We search 11 crystals that contain rhodium for a volume per atom of 11.3 Å³ within 0.5 Å³. The volume per atom of each candidate is calculated separately with PBE+U in VASP. For all candidates, the mean atomic mass is known in advance, as listed below.

| candidate | structure | mean atomic mass (u) |
|---|---|---|
| Mn3Rh2O8 | Cmce | 38.36 |
| GdGaRh5 | R-3 | 105.93 |
| Ca3CrRhO6 | R-3c | 33.74 |
| Gd2Rh4IrB4 | Fmmm | 87.42 |
| GdIn3AgRh | Pmma | 118.75 |
| GdRhB2 | Pnma | 70.44 |
| Na3V3RhO8 | C2/m | 30.18 |
| Gd6Rh4Te15 | C2/m | 130.77 |
| EuInRh | Pnma | 123.23 |
| Co3RhO6 | Pc | 37.57 |
| GdRh2As2 | P4/nmm | 102.58 |

Earlier results for crystals that contain rhodium show that those with a higher mean atomic mass mostly have a larger volume per atom. This guides the choice among the candidates. The first candidate is EuInRh, with a volume per atom of 23.7 Å³. The value lies above the target. The next choice is Mn3Rh2O8, with a lower mean atomic mass of 38.36 u. It gives 11.5 Å³. This crystal meets the target within the tolerance. The search is complete.